## Matching a target effective hole mass among crystals that contain silicon

Which of 8 crystals that contain silicon had an effective hole mass of 0.779 mₑ, to within 0.050 mₑ, was determined by calculating one candidate at a time with PBEsol in GPAW 26.7.0. Earlier calculations had already given the band gap of every candidate. These values were as follows.

| candidate | structure | band gap (eV) |
|---|---|---|
| SnSiO4 | I4_1md | 2.382 |
| ZnAg2SiTe4 | I-4 | 0.581 |
| Si9Sn | I-4 | 0.482 |
| Si7Ge | Pmm2 | 0.409 |
| Sc2Si2O7 | Fd-3m | 3.832 |
| Zn3In2Si3N8 | Pm | 0.674 |
| ScInSi2O7 | C2 | 3.610 |
| Si2Ge3SnN8 | Imm2 | 2.170 |

Among crystals that contain silicon, a larger band gap had mostly gone with a larger effective hole mass in earlier results, and the candidates were chosen accordingly.

The search started with Si2Ge3SnN8, for which the result was 0.911 mₑ.

This was too high, so a crystal with a smaller band gap came next: Zn3In2Si3N8, with 0.674 eV. It gave 0.771 mₑ.

The result matched the target of 0.779 mₑ within the tolerance, so this crystal was the one sought.